Among 9 crystals of space group Pmm2 that contain phosphorus, one is sought whose band gap equals 0.9 eV to within 0.1 eV. Calculations with LAK in VASP 6.6.1 are made for a single candidate at a time.

The candidates and their volume per atom, as obtained in earlier calculations, are tabulated below.

```
candidate	volume per atom (Å³)
Al4As3P	22.8
GaIn3As2P2	26.7
GaIn3As3P	27.6
SrPbPBr	42.7
AlIn3As2P2	26.6
In3BAs2P2	23.8
CaPbPBr	39.3
AlInSbP	28.4
BaPbPBr	45.9
```

The choice is guided by earlier results for crystals of space group Pmm2 that contain phosphorus, in which a larger volume per atom usually accompanies a smaller band gap.

A first calculation, for AlIn3As2P2, returns 1.2 eV. The result lies above the target. The next choice, AlInSbP, has a larger volume per atom of 28.4 Å³ and gives 0.7 eV. Drawing a straight line through the two latest results gives a volume per atom of about 27.7 Å³. GaIn3As3P, with 27.6 Å³, is the nearest of those remaining and gives 0.5 eV. The result for GaIn3As3P moved away from the target, against the rule of thumb, so the volume per atom is evidently not the only factor. The search continues. With the value below the target, a candidate with a smaller volume per atom is needed, and GaIn3As2P2 (26.7 Å³) gives 0.8 eV. This is the crystal that was sought, and the search ends here.